A target formation energy among crystals that contain nitrogen

The target is a formation energy of -1.1385 eV/atom with a tolerance of 0.0700 eV/atom, among 12 crystals that contain nitrogen. Calculations use PBE in VASP, one candidate at a time.

Earlier calculations give the volume per atom of each candidate:

| candidate | volume per atom (Å³) |
|---|---|
| Sc2InBN4 (Cm) | 14.385 |
| Nb2Mo4N3 (C2/m) | 12.742 |
| In2BAs2N (P3m1) | 19.621 |
| AlGa3Sb3N (P3m1) | 25.546 |
| YSc2AlN4 (Cccm) | 11.773 |
| Sc2AlN3 (I4/mmm) | 10.670 |
| TaVN2 (P-6m2) | 9.882 |
| WMo7N8 (Cm) | 10.164 |
| Al2B2P3N (P3m1) | 13.704 |
| ZrNb5N6 (C2/m) | 11.028 |
| Sc7GaN8 (R-3m) | 11.310 |
| ZrTaCN (P4/mmm) | 11.751 |

Among crystals that contain nitrogen, a larger volume per atom has mostly gone with a higher formation energy in earlier results, and the search uses this. For Nb2Mo4N3, the first candidate, the calculated formation energy is -0.5241 eV/atom. This is too high, so the next candidate has a smaller volume per atom: TaVN2, at 9.882 Å³. It gives -1.1133 eV/atom. That matches the target of -1.1385 eV/atom, and the search among the crystals stops here.